Searching among crystals of space group Imm2 that contain phosphorus for a target maximum zone-centre phonon frequency without LO shift

Among 10 crystals of space group Imm2 that contain phosphorus, a crystal is sought with a maximum zone-centre phonon frequency without LO shift of 309 cm⁻¹, within a tolerance of 5 cm⁻¹. The maximum zone-centre phonon frequency without LO shift of each candidate is calculated in turn with PBE, using CP2K. For each candidate, the bulk modulus has been determined in earlier calculations. These values are collected below.

```
candidate  bulk modulus (GPa)
B3PN2                     258
In3AsP2                    53
Al2GaAsP2                  75
AlGaInP3                   72
GaIn2As2P                  55
Ta2AsP                    190
TaNbP2                    196
In3As2P                    52
Ga2InSbP2                  56
Al3AsP2                    77
```

In earlier results for crystals of space group Imm2 that contain phosphorus, the bulk modulus and the maximum zone-centre phonon frequency without LO shift mostly rise together, those with a higher bulk modulus having a higher maximum zone-centre phonon frequency without LO shift. This serves as a guide to the choice.

1. For TaNbP2, the first candidate, the calculation yields 392 cm⁻¹.
2. Since the value exceeds the target, the next candidate should have a lower bulk modulus. The choice falls on Ta2AsP (190 GPa), which gives 377 cm⁻¹.
3. This result is too high, so a crystal with a lower bulk modulus is taken next: Al3AsP2, with a bulk modulus of 77 GPa. It gives 426 cm⁻¹.
4. Contrary to the rule of thumb, the calculation for Al3AsP2 moves the result away from the target, so factors other than the bulk modulus must play a part. The search continues. Being too high, this value points to a crystal with a lower bulk modulus. In3As2P, with 52 GPa, is calculated next and gives 294 cm⁻¹.
5. A straight line through the last two results places the target at a bulk modulus of about 55 GPa. Of the remaining candidates, GaIn2As2P comes closest, with 55 GPa, and gives 310 cm⁻¹.

The result matches the target of 309 cm⁻¹, so this crystal is the one sought.